# A worked search: the minimum direct gap of sheets that contain tin

Which of 8 sheets that contain tin had a minimum direct gap of 2.16 eV, within 0.04 eV? To find out, we calculated the minimum direct gap of one candidate at a time, using optB88-vdW in SIESTA.

For each candidate, the mean nearest-neighbour distance was available from earlier calculations, and we gathered these values into the table below.

```
candidate,form,mean nearest-neighbour distance (Å)
Pt2SnS6,single layer,2.45
HfSn2Se6,single layer,2.74
ZrSnN2Cl2,2 layers,2.35
SnS2,single layer,2.63
SnSe2,single layer,2.78
SnO,3 layers,2.19
SnSeS,single layer,2.69
SnO2,2 layers,2.14
```

We used a trend seen in earlier results for sheets that contain tin: those with a larger mean nearest-neighbour distance mostly had a smaller minimum direct gap. This guided which candidate we picked.

We began with SnSe2 and obtained a minimum direct gap of 1.06 eV.

Too low. We moved to a crystal with a smaller mean nearest-neighbour distance and chose ZrSnN2Cl2, at 2.35 Å. Its result was 1.35 eV.

The result was below the target. We therefore picked SnO2, with a smaller mean nearest-neighbour distance of 2.14 Å, and got 2.12 eV.

Its result fell within the tolerance of the target, and we ended the search after three runs.